Our goal is a strain normal to the plane of -2.19 % for Ga5BAs6 (P3m1), within 0.30 %, and the setting we can change is the biaxial strain in the (10-10) plane. We find it by running GFN1-xTB calculations in tblite. To answer this, we work with a short list of settings: -3, -1.5, +1.5 and +3 %. No other settings can be used for the runs.

We begin at -1.5 %. This first run gives 1.32 %. The value so far is too high. We know that a crystal that is stretched in a plane usually gets thinner across it, so the next setting should lie on the side this points to. We try +3 %, which gives -2.09 %. That result lies within the tolerance, and we can stop here. The search took two runs.